Matching a required minimum direct gap within a set of crystals of space group C222 that contain tellurium

Which of 10 crystals of space group C222 that contain tellurium reaches a minimum direct gap of 1.2 eV, within 0.1 eV, is settled by calculation. With PBE in VASP, the candidates are treated one at a time. The table below gives the mean atomic mass of each candidate, which is known beforehand.

```
candidate     mean atomic mass (u)
ZnCd3HgTe4Se                119.26
Mg6Te4SeS                    63.94
Zn6Te4SeS                    84.48
ZnCd3PbTe4Se                119.92
Mg2ZnCd3Te6                 101.40
Mg3Te2Se                     67.85
Cd6Te4SeS                   107.99
Sc4GeSnTe8                   99.43
ZnBeCd3Te4Se                100.10
MgZnCd3Te4Se                101.63
```

Earlier results for crystals of space group C222 that contain tellurium show that those with a higher mean atomic mass mostly have a smaller minimum direct gap. This guides the choice of the next candidate. First we calculate Mg6Te4SeS, which gives 2.1 eV. Too high. Following the rule of thumb, we choose Sc4GeSnTe8, whose mean atomic mass of 99.43 u is higher, and find 0.3 eV. By a linear estimate the target should lie at a mean atomic mass of about 81.69 u. No remaining candidate is closer than Zn6Te4SeS, at 84.48 u, and its result is 0.9 eV. Too low. Following the rule of thumb, we choose Mg3Te2Se, whose mean atomic mass of 67.85 u is lower, and find 1.2 eV. Since the result is within the tolerance, the search has found its crystal.